The estimated Vickers hardness of crystals of four elements and the choice of a suitable crystal

Using SevenNet-0 in SevenNet 0.13.0, the estimated Vickers hardness is calculated for one candidate after another, in order to find which of 10 crystals of four elements reaches 4.32 GPa within 0.08 GPa.

For each candidate, the bulk modulus has already been calculated. The values are as follows.

```
candidate           bulk modulus (GPa)
Al4GaB3Sb8 (Cm)                   57.4
AlGa3In2As6 (P3m1)                50.5
Al2In3AsP4 (Cm)                   64.0
Si3Ge8Sn6C3 (Pm)                  58.0
Ga6Sb2AsP3 (Pm)                   56.3
Ga4InSb4P (Cm)                    42.9
AlGa3In2P6 (P3m1)                 68.2
AlGaInP3 (Cm)                     73.4
Al5SbAs2P2 (R3m)                  70.7
AlGa2SbAs2 (P3m1)                 52.8
```

Earlier results for crystals of four elements show that those with a higher bulk modulus mostly have a higher estimated Vickers hardness. This guides the choice of candidates. For AlGa2SbAs2, the first candidate, the calculation gives 3.36 GPa. The result lies below the target. The next choice is therefore Al2In3AsP4, whose bulk modulus of 64.0 GPa is higher. Its result is 4.40 GPa. The search is thus complete: this crystal meets the requirement within the tolerance.